One candidate at a time, the maximum zone-centre phonon frequency without LO shift is calculated with PBEsol in VASP 6.6.1 until one of 8 crystals that contain lead gives 250.27 cm⁻¹ within 30.00 cm⁻¹.

Earlier calculations give the following bulk modulus for the candidates.

| candidate | structure | bulk modulus (GPa) |
|---|---|---|
| SrPbO2 | P4/mmm | 97.91 |
| SnPb4Se2S3 | I4/mmm | 56.96 |
| Si5PbC6 | P31m | 198.05 |
| RhPb | P6/mmm | 130.12 |
| Si7PbC8 | Pm | 201.06 |
| SrZr2PbO6 | Cmmm | 159.16 |
| ZnPb2TeSe2 | I4/mmm | 51.67 |
| SnPbO3 | cubic perovskite | 162.86 |

For crystals that contain lead, bulk modulus and maximum zone-centre phonon frequency without LO shift have mostly risen together in earlier results: a higher bulk modulus, a higher maximum zone-centre phonon frequency without LO shift. Candidates are picked accordingly.

Run 1: ZnPb2TeSe2. Result 155.99 cm⁻¹. Being below the target, this result points to a crystal with a higher bulk modulus. SnPb4Se2S3, whose bulk modulus is 56.96 GPa, gives 218.97 cm⁻¹. Since the value is below the target, SrPbO2 follows, with its higher bulk modulus of 97.91 GPa. It gives 243.50 cm⁻¹. That matches the target within tolerance. The search ends with this crystal.